Aim: find the pressure at which TiCu (P4/nmm) has a lattice parameter a of 3.0431 Å, within 0.0040 Å, using EAM in LAMMPS 22 Jul 2025. Calculations can be done at 0, 2, 4, 6 and 8 GPa and at no other settings.

A first run at 0 GPa yields 3.1037 Å. The current result is too high. This points to 2 GPa, because pressure usually shortens the lattice parameters, and the run at 2 GPa gives 3.0825 Å. A straight line through the last two runs reaches the target at about 5.7 GPa. The nearest available setting, 6 GPa, gives 3.0454 Å. With this result inside the tolerance, the search is complete.